Goal: an effective hole mass of 1.66 mₑ, within 0.10 mₑ, among 16 crystals that contain germanium. Candidates are calculated singly with PBE in VASP 6.6.1. The band gap of every candidate is already known from earlier calculations. The table lists these values.

\begin{tabular}{lr}
\hline
candidate & band gap (eV) \\
\hline
SiGe2SnO8 (P2/m) & 1.432 \\
Zn4SiGe2SnN8 (P1) & 1.548 \\
Ge8Sn4Te8SeS3 (P3m1) & 0.545 \\
TiGe3O8 (C2/m) & 1.633 \\
K2Hg3Ge2Se8 (C2) & 1.016 \\
HfGeSn2O8 (Imm2) & 1.464 \\
Mg2Ge2As3P (C2) & 0.782 \\
Ga4GeO8 (C2/m) & 1.985 \\
ZrHfGeO6 (P3m1) & 2.050 \\
HfGeSn2P4 (Cm) & 0.453 \\
YTaSiGeO8 (I-4m2) & 3.362 \\
HfTi2Ge3O9 (P4/mmm) & 1.036 \\
ZrGeSn2O8 (I-4) & 1.873 \\
SiGePbO6 (P2) & 1.488 \\
Si3Ge7 (Cm) & 0.379 \\
Si11Ge (P-4m2) & 0.549 \\
\hline
\end{tabular}

Earlier results hold a useful trend for crystals that contain germanium. Their effective hole masses mostly rise with their band gaps, so a larger band gap points to a larger effective hole mass, and this guides the choice.

1. For the first candidate, Mg2Ge2As3P, the result is 0.16 mₑ.
2. This is too low, so the next candidate has a larger band gap: ZrGeSn2O8, at 1.873 eV. It gives 3.11 mₑ.
3. A straight line through the last two points reaches the target at a band gap near 1.337 eV. Closest among the rest is SiGe2SnO8, with 1.432 eV, giving 1.48 mₑ.
4. Linear estimate for the band gap: about 1.481 eV. The nearest remaining candidate, SiGePbO6 at 1.488 eV, gives 3.17 mₑ.
5. The result is too high. With a smaller band gap of 1.464 eV, HfGeSn2O8 is next and gives 1.62 mₑ.

Its value matches the target of 1.66 mₑ within the tolerance, so this is the crystal we were looking for.